**Finding a crystal with a given maximum zone-centre phonon frequency without LO shift among crystals of four elements**

The target is a maximum zone-centre phonon frequency without LO shift of 228.00 cm⁻¹, with a tolerance of 20.00 cm⁻¹. There are 13 crystals of four elements to choose from. We calculate them one at a time, with SevenNet-l3i5 in SevenNet 0.13.0. For each candidate, the volume per atom has been calculated before. These values are collected below.

```
candidate   structure  volume per atom (Å³)
LaHfNO2          Imma                 14.02
ZrMoCN           P3m1                 11.86
ScRuBi2O6      P4/mmm                 13.05
GaNiCuPd        F-43m                 13.08
CsRbSnCl6       F-43m                 32.93
Cs2HgPBr6      P4/mmm                 34.55
SrMg2CO          P3m1                 16.00
LiDy4Cd2Re       R-3m                 24.59
Na3Co3GeO8       P2/m                 10.51
La2TaNbO8          C2                 14.17
Nb3Al2W3C4       P3m1                 13.17
Ta2CrWP4         P3m1                 14.90
MgZnCd3Te5         Cm                 34.59
```

Earlier work on crystals of four elements gives us a hint. If the volume per atom is larger, the maximum zone-centre phonon frequency without LO shift is mostly lower. We follow this hint when choosing.

Our first choice is Ta2CrWP4. For it we obtain 417.12 cm⁻¹. The value lies above the target. The next candidate should have a larger volume per atom. LiDy4Cd2Re has 24.59 Å³, and it gives 253.60 cm⁻¹. The result is above what we want. We turn to CsRbSnCl6, which has a larger volume per atom of 32.93 Å³. Its calculation gives 274.00 cm⁻¹. With CsRbSnCl6, we got further from the target. The rule of thumb did not work here. Other things besides the volume per atom matter. The search goes on. With the result too high, the search turns to a larger volume per atom. MgZnCd3Te5, with 34.59 Å³, gives 233.08 cm⁻¹. This is the crystal we were looking for. The search stops here.